## Finding the thickness of a film with (010) faces that gives NbWMoC3 (Amm2) the mean nearest-neighbour distance we want

At what thickness of a film with (010) faces does the mean nearest-neighbour distance of NbWMoC3 (Amm2) reach 2.134 Å, to within 0.002 Å? In this example we answer that question with PBE calculations in GPAW. Each calculation has to use one of the settings listed here: 4.4, 5.9, 7.4 and 8.9 Å.

We begin at 4.4 Å, which gives 2.092 Å.

As the first run was made at an end of the range and fell short, there is just one direction left to explore. Trying 5.9 Å gives 2.101 Å.

The last step went the right way but not far enough, so we go further, to 8.9 Å. This gives 2.135 Å.

That falls within the tolerance, and the search is complete.